### Tuning the electron affinity of CsRbPtCl6 (F-43m) through the thickness of a film with (110) faces

To find the thickness of a film with (110) faces at which CsRbPtCl6 (F-43m) attains an electron affinity of 4.962 eV, within 0.010 eV, we performed a series of PBEsol calculations with GPAW. The geometries underlying these results were relaxed with PBE in a preceding step. Since runs are possible only at 3.7, 7.4, 11 and 14.7 Å, the answer is restricted to these values.

At 3.7 Å, the initial run gives 4.257 eV.

The opening run used an extreme setting and fell short of the target. This left settings on only one side to test, so 11 Å was tried next and yielded 4.955 eV.

This value lies within the tolerance, so the search was complete after two runs.